### Finding a crystal with a set volume per atom among crystals that contain hafnium

Goal: find, among 11 crystals that contain hafnium, a crystal whose volume per atom is 16.00 Å³ give or take 0.30 Å³. Method: PET-OMat-S, code: UPET 0.3.1, one crystal per run. The candidates and their known mean atomic mass are listed in the table below.

| candidate | structure | mean atomic mass (u) |
|---|---|---|
| HfVW2Si4 | Pm | 89 |
| Hf3Al2Pb3C2 | P-4m2 | 124 |
| Hf2Nb2CN3 | Pm | 75 |
| ZrHfTaN3 | P2_1/m | 82 |
| HfVSi4 | Amm2 | 57 |
| Zr4HfN5 | R-3m | 61 |
| Hf3N2O3 | Cmcm | 76 |
| HfWSi | P3m1 | 130 |
| Zr2Hf2N3 | R3m | 83 |
| Hf2Nb2CrN5 | I4/mmm | 66 |
| HfTa | Cmmm | 180 |

Earlier results tell us that for crystals that contain hafnium, the volume per atom is mostly larger when the mean atomic mass is higher. That guides the choice here.

The first candidate is ZrHfTaN3. Its volume per atom comes out as 11.50 Å³. The result is below the target. We move to a higher mean atomic mass and pick Hf3Al2Pb3C2 (124 u), which gives 22.74 Å³. A linear estimate from the last two results points to a mean atomic mass of about 99 u. The closest remaining candidate is HfVW2Si4, at 89 u. It gives 14.77 Å³. No crystal was found in this search. The rule we followed, read together with the values calculated so far, puts the mean atomic mass of the wanted crystal between 89 u and 124 u. We have no untried candidate in that interval, so the search stops. Of everything computed, HfVW2Si4 came nearest, with 14.77 Å³.